Using the unnamed code with r2SCAN+rVV10, the volume per atom is calculated for candidates from 10 crystals of space group Cmc2_1, one at a time, until one reaches 11.91 Å³ within 0.40 Å³.

The table below lists the known mean atomic mass of each candidate.

```json
[
  {"candidate": "ZnPbF4", "mean atomic mass (u)": 58},
  {"candidate": "BaZnF4", "mean atomic mass (u)": 46},
  {"candidate": "NaGe2N3", "mean atomic mass (u)": 35},
  {"candidate": "AlIn2N3", "mean atomic mass (u)": 50},
  {"candidate": "Si2N2O", "mean atomic mass (u)": 20},
  {"candidate": "Li2SiO3", "mean atomic mass (u)": 15},
  {"candidate": "Ga3AsN2", "mean atomic mass (u)": 52},
  {"candidate": "SnPbO2", "mean atomic mass (u)": 89},
  {"candidate": "ScInTe3", "mean atomic mass (u)": 109},
  {"candidate": "Al2GaAs3", "mean atomic mass (u)": 58}
]
```

Earlier results for crystals of space group Cmc2_1 show that those with a higher mean atomic mass mostly have a larger volume per atom, and this guides the choice of candidates. SnPbO2 is taken first, and its volume per atom is 17.86 Å³. With the value above the target, a candidate with a lower mean atomic mass is needed, and ZnPbF4 (58 u) gives 13.60 Å³. Linear estimate from the last two results: mean atomic mass about 46 u. Closest remaining candidate: BaZnF4, at 46 u. Result: 14.49 Å³. The result for BaZnF4 moved away from the target, against the rule of thumb, so the mean atomic mass is evidently not the only factor. The search continues. Since the result is above the target, NaGe2N3 is chosen next for its lower mean atomic mass of 35 u. Its result is 12.10 Å³. This is the crystal that was sought, and the search ends here.